For Sc3AlN4 (P2/m) we are looking for the biaxial strain in the (100) plane that gives a volume per atom of 10.73 Å³, with a tolerance of 0.02 Å³. The calculations use r2SCAN in VASP. The list of possible settings is short: -0.75, 0, +0.75 and +1.5 %. Nothing outside that list can be run.

A first run at +0.75 % gives 10.86 Å³. Here the physics tells us where to go: stretching a crystal usually gives it more volume. Our value is too high, so we step to 0 % and get 10.74 Å³. This result is close enough to the target of 10.73 Å³, which ends the search.